**Strain along [010] under uniaxial stress as a handle on the band gap of Ta2O5 (C2/m)**

The goal is a band gap of 3.082 eV, within 0.006 eV, for Ta2O5 (C2/m). The setting to adjust is the strain along [010] under uniaxial stress, and each run uses PBEsol in VASP. For this exercise, the available settings are limited to -1.6, -0.8, 0, +0.8 and +1.6 %.

At -0.8 %, the first run gives 3.170 eV.

Next, to find out which way to move from a value that is too high, we run at 0 %: 3.143 eV.

A straight line through the last two runs reaches the target at about +1.81 %. The nearest available setting is +1.6 %, which gives 3.080 eV.

The target of 3.082 eV is now met within the tolerance, and the search is complete.

All the runs from this section are collected in the following table, in the order they were carried out.

```
strain (%)  band gap (eV)
-0.8                3.170
0                   3.143
1.6                 3.080
```